Search among crystals of four elements for a given longitudinal speed of sound

For 9 crystals of four elements, the aim is to find one with a longitudinal speed of sound of 6.110 km/s (tolerance 0.070 km/s). The longitudinal speed of sound was obtained one candidate at a time, using SevenNet-l3i5 in SevenNet.

For each candidate, the mean atomic mass is already available:

| candidate | structure | mean atomic mass (u) |
|---|---|---|
| Mg2MnZnO4 | P4mm | 29 |
| Sc2SiGeO7 | Cm | 28 |
| Sr2AlBiO6 | P4/mmm | 51 |
| TaRuPb2O6 | Fm-3m | 79 |
| LaAlPbO4 | I4mm | 62 |
| ZrHfPb2O6 | P4/mmm | 78 |
| Sr2HfSnO6 | P4/m | 57 |
| MnFe2Pd5Pt4 | Pmmm | 123 |
| ZnIn2SiO6 | R-3 | 42 |

For crystals of four elements, earlier results show that a higher mean atomic mass mostly goes with a lower longitudinal speed of sound. This was used to guide the choice.

The search begins with LaAlPbO4. Its longitudinal speed of sound comes out as 5.094 km/s.

As the result is below the target, Sc2SiGeO7 was chosen next for its lower mean atomic mass (28 u). This gives 7.819 km/s.

A straight line through the last two results puts the target at a mean atomic mass of about 49 u. Of the remaining candidates, Sr2AlBiO6 comes nearest (51 u), and it gives 6.157 km/s.

This is therefore the crystal that was being looked for, with the target of 6.110 km/s met within tolerance.